Here 15 point defects in crystals that contain sulfur are checked one at a time for a change in volume per atom of 1.8 %, to within 0.2 %, using SevenNet-l3i5+D3(BJ) in SevenNet. From earlier calculations, we already know the distance to the site's neighbours of every candidate. The table lists them.

```
candidate	crystal structure	defect	mean distance to neighbours (Å)
VCu3S4	I-42m	Ti-doped, cell of 32 atoms	2.264
PtSn3Se2S6	Cm	I-doped, cell of 24 atoms	2.945
Zn3Hg3Te5S	P3m1	11.1% Cu	2.568
GeS2	P4_2/nmc	Cr-doped, cell of 24 atoms	2.205
W2Se3S	P3m1	Br-doped, cell of 24 atoms	2.583
ZrSn3S8	C2/m	12.5% Sb	2.862
Ga3InS4	P3m1	Sn-doped, cell of 32 atoms	2.533
Mg3Se2S	I-4m2	10% Sb	2.681
HfTiS4	P3m1	In-doped, cell of 24 atoms	2.594
Li2CdSnS4	Pmn2_1	Cl-doped, cell of 32 atoms	2.589
Sn3Se4S2	P3m1	25% Bi	3.074
HfSnS4	P-3m1	P-doped, cell of 24 atoms	2.543
WMo3S8	Pmm2	P-doped, cell of 24 atoms	2.415
SrCa4S5	R-3m	Cl-doped, cell of 30 atoms	2.940
PtSeS	P3m1	Bi-doped, cell of 24 atoms	2.804
```

Among point defects in crystals that contain sulfur, a larger distance to the site's neighbours has mostly gone with a larger change in volume per atom in earlier results. That guides the choice here.

The search opens with Cl-doped SrCa4S5, whose change in volume per atom is -0.1 %. Since the result is too low, we turn to Sn3Se4S2 with 25% Bi, which has a larger distance to the site's neighbours (3.074 Å). It gives 1.9 %. That fits the target of 1.8 %. The crystal is found after two runs.